## Picking a crystal from crystals that contain arsenic to match a set effective electron mass

I search 14 crystals that contain arsenic for an effective electron mass of 0.41 mₑ, allowing 0.03 mₑ. One candidate at a time, I compute the effective electron mass with PBEsol in VASP.

Here is the band gap of each candidate as known from earlier calculations.

```
candidate            band gap (eV)
Ba2AsCl (R-3m)               0.980
Al4Ga2Sb3As3 (Pm)            0.387
AlGa5As3P3 (Cm)              1.035
Sc4ZnAs4S (R3m)              1.107
Ca2AsI (P3m1)                1.829
Mg2HfSiAs4 (I-4)             0.901
Al2GaInSbAs3 (Amm2)          0.438
Ga5InAs2P4 (Cm)              0.766
Ba2CaAs2 (Cmc2_1)            0.788
ZnSiAs2 (I-42d)              1.031
Al3InSb2As2 (Pm)             0.591
Al3InSb2As2 (P-4m2)          0.820
AlIn4As3P2 (Cm)              0.305
Al3In2SbAs4 (R3m)            0.285
```

Among crystals that contain arsenic, a larger band gap has mostly gone with a larger effective electron mass in earlier results, and this guides my choice.

1. For Ba2CaAs2, my first candidate, I obtain 0.35 mₑ.
2. The value is too low, so the next candidate is Al3InSb2As2 (P-4m2), with a larger band gap of 0.820 eV. It yields 0.08 mₑ.
3. Contrary to the rule of thumb, Al3InSb2As2 (P-4m2) brings me further from the target. I note that the band gap is not all that counts and carry on. To bring the value up I need a larger band gap, so I calculate Ba2AsCl (0.980 eV) and find 0.43 mₑ.

The result is within the tolerance, so this is the crystal I wanted.